Among 11 films that contain antimony, which one has a surface energy of 1.006 J/m², to within 0.040 J/m²? Candidates are calculated one after the other with PET-OMAD-S+D3(BJ) in UPET. The following table gives the mean nearest-neighbour distance of each candidate, taken from previous calculations.

```
candidate	crystal structure	film	mean nearest-neighbour distance (Å)
Al4SbAsP2(010)	Cm	4.1 Å	2.359
B3SbAs2(11-20)	P3m1	7.0 Å	2.050
Al2SbP(11-20)	R3m	14.4 Å	2.413
Sb4Te3Se3(010)	C2/m	8.3 Å	2.677
AlIn2SbAs2(100)	Imm2	8.7 Å	2.563
Ga4InSb5(11-20)	R3m	8.8 Å	2.642
Ga5SbAs4(010)	Cm	8.1 Å	2.447
AlSb(110)	zinc blende	15.2 Å	2.630
Al3SbAsP(010)	Cm	8.2 Å	2.402
Ir2SbAsS2(001)	P2_1	11.8 Å	2.352
Bi3SbTe4Se2(010)	Cm	4.3 Å	2.732
```

Earlier results for films that contain antimony show that those with a larger mean nearest-neighbour distance mostly have a lower surface energy. This relation is used to guide the choice of candidates.

1. The first candidate is Ga5SbAs4(010), whose surface energy comes out as 0.875 J/m².
2. The value lies below the target. The search therefore moves to Al3SbAsP(010), whose mean nearest-neighbour distance of 2.402 Å is smaller, and obtains 1.005 J/m².

This crystal meets the criterion, and no further candidates need to be examined.